### A crystal with a chosen band gap among crystals that contain magnesium

We search 11 crystals that contain magnesium for a band gap of 2.441 eV, within 0.100 eV, calculating one candidate at a time with vdW-DF-cx in VASP 6.6.1. Each crystal structure had been relaxed with PBE beforehand. Below, the mean atomic mass is listed for each candidate. These values are already known.

| candidate | structure | mean atomic mass (u) |
|---|---|---|
| SrCa2MgPb2 | Pmn2_1 | 101 |
| Mg2TiGeO6 | R3 | 27 |
| Mg2SiGeO6 | R3 | 25 |
| Mg2GeSnO6 | R3 | 34 |
| MgGeO2 | C2/m | 32 |
| MgCuO2 | Cm | 30 |
| MgSnAs2 | R3m | 73 |
| MgTi2ZnO6 | R3 | 28 |
| MgPbO2 | P4/nmm | 66 |
| MgZn2Ge3O6 | P3m1 | 39 |
| MgZn2Sn3O6 | P3m1 | 51 |

Previous work on crystals that contain magnesium shows that their mean atomic masses and band gaps mostly move in opposite directions, which guides the selection. For MgZn2Sn3O6, calculated first, the result is 0.765 eV. The result is below the target. We turn to Mg2SiGeO6, whose mean atomic mass is lower at 25 u, and obtain 4.453 eV. A straight line through the last two results puts the target at a mean atomic mass of about 39 u. Of the remaining candidates, MgZn2Ge3O6 comes nearest, with 39 u, and it gives 0.491 eV. Based on a straight line through the last two values, the target lies at a mean atomic mass of approximately 32 u. The closest candidate not yet calculated is MgGeO2, at 32 u, and its result is 2.424 eV. This crystal is therefore the one sought, and the search ends after four runs.